Which of 12 films with (110) faces has an ionisation energy of 6.041 eV, within 0.070 eV? This was determined by calculating the ionisation energy of one candidate at a time in PySCF 2.15.1 with PBE. Structural relaxation was done separately with LDA, and the relaxed structures were used as input. From earlier calculations, band gap is available for every candidate and is given in the table below.

| candidate | crystal structure | film | band gap (eV) |
|---|---|---|---|
| CsRb2Cl3(110) | – | 8 Å, Rb at the surface | 4.31 |
| CsCl(110) | – | 8 Å, Cs at the surface | 4.55 |
| SnS2(110) | I-42d | 5.7 Å | 1.81 |
| CsTl2Cl3(110) | – | 8 Å, Tl at the surface | 2.31 |
| InAs(110) | zinc blende | 4.3 Å | 1.54 |
| In5Bi2Sb3(110) | – | 11 Å, Bi at the surface | 0.52 |
| AgInTe2(110) | I-42d | 6.7 Å | 0.75 |
| In5Sb3P2(110) | – | 11 Å, P at the surface | 0.39 |
| PbSe(110) | rock salt | 8.7 Å | 0.99 |
| CsAg2Cl3(110) | – | 8 Å, Ag at the surface | 0.58 |
| In5Sb3As2(110) | – | 11 Å, As at the surface | 0.54 |
| InSb(110) | – | 11 Å, Sb at the surface | 0.58 |

The choice was guided by a trend seen in earlier results for films with (110) faces: a larger band gap mostly comes with a higher ionisation energy. A first calculation for In5Sb3P2(110) yields 4.710 eV. The value is too low. A candidate with a larger band gap, CsTl2Cl3(110) at 2.31 eV, was calculated next and yields 6.073 eV. With the target of 6.041 eV matched within tolerance, the search ends at this crystal after two runs.